To find the biaxial strain in the (0001) plane that brings the effective electron mass of Li4AgF5 (R-3m) to 1.617 mₑ (within 0.006 mₑ), I ran a series of PBE calculations with VASP 6.6.1. The settings available are 0, +1, +2 and +3 %. No other values can be run.

A first calculation at 0 % comes out at 1.634 mₑ.

Too high on the first try, and that try was already at one end of the range. So the remaining candidates all lie on one side, and the next run uses +1 %, giving 1.617 mₑ. That is within the tolerance, so the search stops here.